The volume per atom of ScAl2GaN4 (Pm) depends on the biaxial strain in the (010) plane. We look for the biaxial strain in the (010) plane at which it equals 12.3 Å³, within 0.1 Å³. All runs use PBEsol in the unnamed plane-wave code. Only the settings 0, +1.5, +3 and +4.5 % are available for the calculations.

At 0 %, the calculation gives 11.6 Å³. We have a value that is too low. It is known that stretching a crystal usually gives it more volume. That points the search toward +3 %. With +3 % we obtain 12.1 Å³. A straight line through the last two runs reaches the target at about +4.2 %. The nearest available setting is +4.5 %. It gives 12.3 Å³. The value matches the target within the tolerance. The search is complete after three runs.